This search determines the biaxial strain in the (010) plane that brings the mean nearest-neighbour distance of La2AlSi (Amm2) to 2.7933 Å, within 0.0030 Å. Calculations use PBEsol and are performed in Quantum ESPRESSO 7.5. Runs are available only at the following settings: -4.5, -3, -1.5 and 0 %.

At 0 %, the calculated value is 2.8563 Å.

Because stretching a crystal usually moves its atoms apart, and the value obtained so far is too high, the search moves to -1.5 %. This run gives 2.8345 Å.

From a linear estimate the target lies at about -4.3 %. At -4.5 %, the nearest available setting, the value is 2.7934 Å.

This is within the tolerance, and the search ends.